Which of 9 crystals of space group R3 that contain nitrogen has a Young's modulus of 165 GPa, to within 6 GPa? To answer this, the Young's modulus is calculated candidate by candidate with SevenNet-l3i5, using SevenNet 0.13.0.

The table below gives, for each candidate, the mean nearest-neighbour distance obtained in earlier calculations.

```
candidate  mean nearest-neighbour distance (Å)
ScAl5N6                                  1.914
ScIn5N6                                  2.158
GaIn5N6                                  2.092
Al5GaN6                                  1.905
Sc2AlN3                                  1.986
Si3Pb3N8                                 1.851
Zr3Si3N8                                 1.825
Hf3Si3N8                                 1.815
Si3Ge3N8                                 1.775
```

Since earlier results for crystals of space group R3 that contain nitrogen show a lower Young's modulus mostly accompanying a larger mean nearest-neighbour distance, this relation serves as a guide in the search.

We begin with Si3Ge3N8, and the calculation gives 299 GPa.

Since the result lies above the target, we turn to a crystal with a larger mean nearest-neighbour distance, namely Sc2AlN3 at 1.986 Å. It gives 161 GPa.

With this value inside the tolerance, the crystal sought has been found, and the search ends after two runs.